## CuBSe2 (I-42d): the band gap as a function of the strain along [110] under uniaxial stress

This search looks for the strain along [110] under uniaxial stress at which the band gap of CuBSe2 (I-42d) equals 1.90 eV, with a tolerance of 0.01 eV. The calculations are done with mBJ in VASP. The crystal structures were relaxed beforehand with r2SCAN. Calculations are available only at -3, 0, +1.5 and +3 %.

A first calculation at 0 % yields 1.98 eV. The result lies above the target. To learn which way to move, a second run is made at −3 %. It gives 2.08 eV.

By a linear estimate from the two most recent runs, the target lies at about +2.4 %. At +3 %, the nearest available setting, the result is 1.86 eV. The last two runs, joined by a straight line, meet the target near +1.9 %. Of the available settings, +1.5 % is closest. It gives 1.92 eV. The search ends without a match. Settings +1.5 % and +3 % are neighbours, and their results bracket the target of 1.90 eV. Neither is within the tolerance. The nearest result is 1.92 eV, from +1.5 %. Linear interpolation places the target at about +2.0 %.